**Which of the crystals that contain magnesium has the wanted band gap?**

Among 8 crystals that contain magnesium, we look for one with a band gap of 2.234 eV, within 0.100 eV. We calculate candidates one by one with WC in Elk 10.4.9. All structures here are relaxed beforehand with PBEsol.

Below we list the mean atomic mass of the candidates, known beforehand.

```
candidate         structure  mean atomic mass (u)
MgCdTe2                P3m1                 97.98
MgZn                 P4/mmm                 44.84
MgZn3S4                P3m1                 43.59
KMgF3      cubic perovskite                 24.08
MgCdS2                 P3m1                 50.21
MgS             zinc blende                 28.18
LiMgBi         half-Heusler                 80.08
MgCdSe2                P3m1                 73.66
```

For crystals that contain magnesium, earlier results link a higher mean atomic mass to a smaller band gap in most cases. We let this steer the search.

First we calculate LiMgBi, which gives a band gap of 0.502 eV.

The result falls short, so we pick MgCdS2, whose mean atomic mass is lower at 50.21 u. We obtain 1.869 eV.

We fit a straight line to the last two results and read off a mean atomic mass of about 42.23 u. Next is MgZn3S4, whose mean atomic mass of 43.59 u is closest. It gives 2.202 eV.

This is the crystal we are looking for, so the search stops here.